Search among 10 crystals of four elements for a density of 6.33 g/cm³, within 0.20 g/cm³. Each candidate is calculated separately with PBEsol, using VASP.

The mean atomic mass is already known for each candidate and is listed below.

```
candidate	structure	mean atomic mass (u)
Na2Mn3P2Cl2	C2/c	38
AlIn4Sb4P	P4mm	100
Fe2CoPtB2	Pma2	65
MgSnSeC	Aem2	58
ZrTaVN3	P-6	61
NaAgH2O2	P2_12_12	27
TiNi2PdSi4	Pm	48
BaMoB2O6	R-3	35
Na2Zn2SbAs	P4mm	62
Ba2ZrNbO6	Fm-3m	55
```

The choice is guided by earlier results for crystals of four elements: in these, a higher mean atomic mass mostly comes with a higher density. BaMoB2O6 is calculated first and gives 4.68 g/cm³. The value is below the target. The next candidate, TiNi2PdSi4, has a higher mean atomic mass of 48 u and yields 6.04 g/cm³. A line through the last two points meets the target at a mean atomic mass of about 51 u. Ba2ZrNbO6, with 55 u, lies closest and yields 6.51 g/cm³. The tolerance is met, and the search ends with this crystal.